This record asks which of 10 crystals of space group P-3m1 that contain antimony has a density of 10.655 g/cm³, to within 0.200 g/cm³. The density is calculated for one candidate at a time with PBEsol in VASP.

The table below gives the known mean atomic mass for every candidate.

```
candidate    mean atomic mass (u)
Cs3Sb2Br9                    97.2
Hg3Sb2                      169.1
Bi2SbSe3                    129.4
Bi2SbTe3                    153.8
Rb2CuSbCl6                   56.9
CaMg2Sb2                     66.4
Bi2SbS3                     106.0
SrMg2Sb2                     76.0
Cs2Al2Sb2O7                  51.9
Cr3NiSb4                     87.7
```

Earlier work on crystals of space group P-3m1 that contain antimony suggests that their mean atomic masses and densities mostly rise together, a higher mean atomic mass going with a higher density. That guided the selection here.

1. Starting with Cs3Sb2Br9, the calculated density is 4.396 g/cm³.
2. Too low. Moving to a higher mean atomic mass, the search takes Bi2SbTe3, at 153.8 u, which returns 8.189 g/cm³.
3. With the result too low, the next choice is Hg3Sb2, which has a higher mean atomic mass (169.1 u). The calculation gives 10.569 g/cm³.

The search ends with this crystal, whose result is within the tolerance.